Runs with PBEsol in GPAW search for the biaxial strain in the (001) plane that brings the strain normal to the plane of Al2CdTe2Se2 (C2) to 1.010 %, within 0.200 %. Runs are possible only at -3, -1.5, +1.5 and +3 %.

A first calculation at +3 % returns -1.820 %. Current value: too low. It is known that a crystal that is stretched in a plane usually gets thinner across it. Accordingly, +1.5 % comes next and gives -0.980 %. From the last two runs, a linear estimate gives roughly -2.1 %. -1.5 % is the nearest setting on offer, and it yields 1.130 %. This lies within the tolerance. Done in three runs.

Below, each run from the text above appears in sequence.

| strain (%) | normal strain (%) |
|---|---|
| 3 | -1.820 |
| 1.5 | -0.980 |
| -1.5 | 1.130 |